Which biaxial strain in the (0001) plane brings Zn6Cd2SeS7 (P3m1) to the wanted minimum direct gap

To find the biaxial strain in the (0001) plane at which the minimum direct gap of Zn6Cd2SeS7 (P3m1) comes to 1.231 eV (within 0.007 eV), I did a series of PBEsol calculations with GPAW. Runs are possible at -1.6, -0.8, 0, +0.8 and +1.6 % and at no setting in between.

At 0 %, the first result was 1.266 eV. The value was above the target, so I added a run at -0.8 % to see the direction. That gave 1.235 eV. The target is met at -0.8 %, with 1.235 eV, and the search took two runs.